We search 13 crystals that contain strontium for one with a formation energy of -0.7643 eV/atom within 0.1000 eV/atom, calculating formation energy with PBEsol in GPAW for one candidate at a time.

From earlier calculations, the candidates have the following volumes per atom:

| candidate | structure | volume per atom (Å³) |
|---|---|---|
| SrTi2PbO6 | I-42m | 11.95 |
| Sr2VInS6 | Pmm2 | 23.91 |
| SrAg2As2 | P4/nmm | 21.52 |
| Sr2Al3Ge3PbH3 | R3 | 18.91 |
| SrCaSn | Pnma | 33.80 |
| SrCuSnO4 | I4mm | 12.50 |
| SrHfTiPbO6 | Pmmm | 12.97 |
| BaSrZrHfO6 | F-43m | 14.27 |
| SrTi2SnO6 | Fm-3m | 11.88 |
| SrMoO3 | cubic perovskite | 12.32 |
| SrCeO3 | P3m1 | 15.07 |
| Sr3SiS | P3m1 | 33.44 |
| Sr2ZrHfO6 | P4/mmm | 13.98 |

Candidates are ordered using a trend found earlier for crystals that contain strontium, in which a larger volume per atom mostly goes with a higher formation energy. Initial candidate: SrHfTiPbO6, with -2.8565 eV/atom. The last value lies below the target. Moving to a larger volume per atom, Sr2VInS6 (23.91 Å³) is calculated, and -1.1780 eV/atom is obtained. The value falls short of the target. Sr3SiS, whose volume per atom is larger at 33.44 Å³, is calculated next. It gives -0.7595 eV/atom. This crystal meets the criterion. The search ends after three runs.